## Which strain along [001] under uniaxial stress gives the target transverse strain for Co3PtSi2Ge2 (Pm)

The target was a transverse strain of 0.759 % for Co3PtSi2Ge2 (Pm), with a tolerance of 0.070 %, and the setting to find was the strain along [001] under uniaxial stress. All runs used PBEsol in VASP 6.6.1. I was limited to runs at -2, -1, +1 and +2 %, so no intermediate settings were tried.

The starting point was +1 %, and the run there gave -0.347 %. With the result too low, I used the fact that a crystal that is stretched in one direction usually shrinks across it to pick the side of the next step. -2 % gave 0.748 %. That matched the target of 0.759 % within the tolerance, so I stopped.